Which of the films with (100) faces that contain oxygen has the electron affinity we are after?

The task is to find, among 8 films with (100) faces that contain oxygen, a crystal whose electron affinity is 5.1 eV within 0.1 eV. We use PBE in GPAW and calculate one candidate after the other. The following table shows the band gap for all candidates, known from earlier calculations.

```
candidate      crystal structure                   film  band gap (eV)
HfGeO4(100)                 Cmmm                  9.8 Å            0.5
SiGeN2O(100)                P2_1                  4.8 Å            2.6
CaLaAlO4(100)               I4mm                  9.3 Å            2.8
YClO(100)                 P4/nmm                  3.9 Å            4.9
AlPO4(100)                   I-4                  7.6 Å            3.7
ZnSnO3(100)                 C2/m                 10.4 Å            1.6
Ga2O3(100)                  C2/m                 18.2 Å            1.9
ZrTiO4(100)                    –  8 Å, O at the surface            3.0
```

To choose the next candidate, we use a trend seen in earlier results for films with (100) faces that contain oxygen: those with a larger band gap mostly have a smaller electron affinity.

We start with YClO(100). Its electron affinity is 2.3 eV. Since we are below the target, we move to a smaller band gap and try SiGeN2O(100), with a band gap of 2.6 eV. This gives 4.3 eV. Drawing a straight line through the last two points, we expect the target at a band gap of about 1.7 eV. We pick ZnSnO3(100), whose band gap of 1.6 eV is nearest, and get 5.1 eV. That is close enough: ZnSnO3(100) gives 5.1 eV. The search is finished after three runs.